## Which of the crystals that contain zinc has the wanted elastic constant C11

This part records a search among 11 crystals that contain zinc for an elastic constant C11 of 106 GPa, within 6 GPa. Each candidate was calculated on its own with LDA in VASP.

Earlier calculations give the volume per atom for all candidates. I list them below.

| candidate | volume per atom (Å³) |
|---|---|
| ZnCdTe2 (P-4m2) | 30.0 |
| Zn3Te2Se (I-4m2) | 25.2 |
| Zn2SeS (R3m) | 20.1 |
| ZnO (P4_2/mnm) | 12.0 |
| ZnGeN2 (R-3m) | 9.3 |
| MgZnSe2 (R3m) | 23.5 |
| MgZnO2 (P3m1) | 11.5 |
| Mg3ZnSe4 (P3m1) | 24.5 |
| MnZn2Ni (P4/mmm) | 11.6 |
| Zn2CdTe3 (P3m1) | 29.0 |
| ZnS (zinc blende) | 18.7 |

I chose candidates using a trend from earlier results for crystals that contain zinc. Within this group, a larger volume per atom is mostly accompanied by a lower elastic constant C11.

The first candidate was ZnGeN2. Its elastic constant C11 came out as 472 GPa. That is too high, so I moved to a crystal with a larger volume per atom: Zn2CdTe3, at 29.0 Å³. It gave 83 GPa. That is too low, so I moved to a crystal with a smaller volume per atom: Zn3Te2Se, at 25.2 Å³. It gave 104 GPa. This crystal is the one I was looking for, so the search ends here.